Finding the biaxial strain in the (001) plane at which Ge4Te3Se (Pmc2_1) reaches a target minimum direct gap

At which biaxial strain in the (001) plane does the minimum direct gap of Ge4Te3Se (Pmc2_1) reach 0.752 eV, within 0.005 eV? We answer this with HSE06 calculations in VASP 6.6.1. The structures used here come from an earlier relaxation with r2SCAN+rVV10. Keep in mind that runs exist for -1.5, 0, +1.5 and +3 % only.

The first run, at 0 %, gives 0.797 eV. The result is too high, but a single run cannot tell us which way to move. A second run at +3 % gives 0.865 eV. A straight line through the last two runs reaches the target at about −2.0 %. The nearest available setting is −1.5 %, which gives 0.755 eV. That meets the target of 0.752 eV within the tolerance, and the search ends.

The table gives the complete set of runs described above, from first to last.

```
strain (%)  minimum direct gap (eV)
0                             0.797
3                             0.865
−1.5                          0.755
```